The question is simple: for which biaxial strain in the (10-10) plane does the density of AlBAsN (R3m) come to 4.25 g/cm³, within a margin of 0.01 g/cm³? Calculations with PET-OMat-S in UPET 0.3.1 supply the answer. The choice is limited, as the calculations can be carried out only at -2.25, -1.5, -0.75 and 0 %.

Starting at −0.75 %, we obtain 4.20 g/cm³. Because stretching a crystal usually lowers its density, a value that is too low points towards −1.5 %. Running that setting yields 4.25 g/cm³. The result is within the tolerance, so the search finishes after two runs.